# The pressure at which Al2NiCuRu2 (P4mm) reaches a desired lattice parameter a

At which pressure does the lattice parameter a of Al2NiCuRu2 (P4mm) reach 2.8672 Å, within 0.0040 Å? Calculations with PBEsol in Quantum ESPRESSO answer this. Each candidate setting must come from this list: 0, 5, 10 and 20 GPa.

The search opens at 5 GPa with a result of 2.9277 Å.

The value so far is too high. Since pressure usually shortens the lattice parameters, the next run moves to 10 GPa, which gives 2.9059 Å.

Fitting a straight line to the last two runs, we expect the target at about 18.9 GPa. The run at 20 GPa, the nearest setting, returns 2.8694 Å.

This one is within the tolerance, and the search finishes.

Every run mentioned so far appears in the table below, listed in the order it took place.

| pressure (GPa) | a (Å) |
|---|---|
| 5 | 2.9277 |
| 10 | 2.9059 |
| 20 | 2.8694 |